Among 13 crystals that contain gallium, a crystal is sought whose band gap is 3.759 eV ± 0.200 eV. Candidates are calculated one by one with PBEsol0 in VASP 6.6.1. The atomic positions and cell shapes come from an earlier relaxation with PBE.

Known mean atomic mass of the candidates:

| candidate | structure | mean atomic mass (u) |
|---|---|---|
| YScGaN3 | I4mm | 40.93 |
| Sc2GaN3 | P3m1 | 33.61 |
| YScGaN3 | P3m1 | 40.93 |
| ScGaO3 | R3c | 32.54 |
| Ga3InAs3N | Pmm2 | 70.35 |
| ScGaO3 | P6_3/mmc | 32.54 |
| Y2GaN3 | P3m1 | 48.26 |
| Al3Ga3Sb3As2P | P31m | 69.68 |
| GaN | wurtzite | 41.87 |
| AlGaAsP | R3m | 50.65 |
| GaInCu2S4 | I-4 | 54.98 |
| Al2Ga4As3P3 | P3m1 | 54.21 |
| Al3Ga3In2As6N2 | C2 | 62.33 |

For crystals that contain gallium, earlier results indicate that the band gap is mostly smaller where the mean atomic mass is higher. The search uses this as a guide.

1. Run 1: Al2Ga4As3P3, 2.261 eV.
2. Too low. Next: YScGaN3 (I4mm), with a lower mean atomic mass (40.93 u). Result: 2.067 eV.
3. Contrary to the guide, YScGaN3 (I4mm) moves the result away from the target. The mean atomic mass is therefore not the only factor, and the search goes on. Since the value lies below the target, ScGaO3 (R3c) is chosen for its lower mean atomic mass of 32.54 u. It yields 5.899 eV.
4. From a straight line through the two latest results, the mean atomic mass sought is about 37.23 u, so Sc2GaN3, whose mean atomic mass of 33.61 u is nearest among those remaining, is calculated next. It gives 3.869 eV.

The tolerance is met, and this crystal is the one looked for. The search took four runs.